Target: Grüneisen parameter of 1.333 (tolerance 0.020). Candidates: 10 crystals of space group Cmmm that contain silicon. Method: PBEsol, VASP, one candidate per run.

Earlier calculations give the following formation energy for each candidate.

```
candidate   formation energy (eV/atom)
TiSi3O8                        −2.8402
Si3SnO8                        −2.4549
Si3GeO8                        −2.5488
ScHfCo4Si4                     −0.8490
ScHfNi4Si4                     −0.8471
ScZrNi4Si4                     −0.8794
SrCaCu4Si4                     −0.4211
SrLaCu4Si4                     −0.5160
Si2SnPbO8                      −1.9132
LaYRu4Si4                      −0.9069
```

In earlier results for crystals of space group Cmmm that contain silicon, formation energy and Grüneisen parameter mostly rise together: a higher formation energy means a larger Grüneisen parameter. This informs which candidate is tried. For ScHfCo4Si4, the first candidate, the calculation gives 1.601. This is too high, so a crystal with a lower formation energy is next: Si3SnO8, with −2.4549 eV/atom. It gives 1.272. Fitting a straight line to the last two points gives a formation energy of about −2.1571 eV/atom. Si2SnPbO8, at −1.9132 eV/atom, is the nearest match left. It yields 1.194. Si2SnPbO8 does not follow the rule of thumb: its result lies further from the target. Formation energy alone does not determine the outcome. Since the value is below the target, LaYRu4Si4 is chosen for its higher formation energy (−0.9069 eV/atom). Result: 1.346. The crystal sought has been found, after four runs.